**Search for the strain along [001] under uniaxial stress that sets the band gap of GeSn5N8 (F-43m)**

At what strain along [001] under uniaxial stress does the band gap of GeSn5N8 (F-43m) reach 1.332 eV, within 0.010 eV? Calculations with HSE06@PBE in GPAW are used to answer this. Structural relaxation was done separately, with r2SCAN, before these calculations. The available settings are limited to -3, -1.5, 0, +1.5 and +3 %.

The first run, at 0 %, gives 1.459 eV. This exceeds the target. A second run at +1.5 % is needed to find the direction, and it gives 1.338 eV. This run is within the tolerance, and the search concludes after two runs.